# Volume per atom of CoNiCu (I4mm) as a function of biaxial strain in the (100) plane

Which biaxial strain in the (100) plane gives CoNiCu (I4mm) a volume per atom of 10.453 Å³, to within 0.030 Å³? Calculations with PBEsol in VASP are used to find out. Consider only -2, -1, 0, +1 and +2 %, since runs at any other setting are not possible here.

Start with 0 %. The result is 10.706 Å³.

With the value too high, the next setting is chosen on the side indicated by the fact that stretching a crystal usually gives it more volume. This is -2 %, and the result is 10.444 Å³.

The tolerance is satisfied, and the search is complete.